## Biaxial strain in the (001) plane as a control parameter for the minimum direct gap of CuAgGeS3 (Cm)

The biaxial strain in the (001) plane at which the minimum direct gap of CuAgGeS3 (Cm) reaches 0.703 eV, within 0.007 eV, was determined from HSE06 calculations performed with VASP 6.6.1. Prior to these calculations, all structures were relaxed at the PBEsol level. The available settings are restricted to -2.25, -1.5, -0.75 and 0 %.

The search was started at 0 %, where 0.656 eV was found.
The first run was performed at an end of the range of settings and fell short of the target. The remaining candidates therefore lay on one side only, and the calculation was repeated with -0.75 %, giving 0.704 eV.
The target of 0.703 eV is thus met within the tolerance, and the search was concluded after two runs.
Exactly 0.703 eV would be reached at approximately -0.734 %, as estimated by interpolation between the runs.